Finding the pressure at which WMoO6 (P4/mmm) reaches a target lattice parameter c

At which pressure does the lattice parameter c of WMoO6 (P4/mmm) reach 7.59 Å, within 0.01 Å? We answer this with PBE calculations in GPAW. We can only run the calculation at 0, 2.5, 5, 7.5 and 10 GPa. No other settings are available.

The first setting is 0 GPa. It gives 7.64 Å. With the value too high, and knowing that pressure usually shortens the lattice parameters, we choose 2.5 GPa. This run gives 7.61 Å. By a straight line through the last two runs, the target lies near 4.2 GPa. The nearest setting is 5 GPa. It yields 7.59 Å. It is within the tolerance. So three runs were enough to reach the target.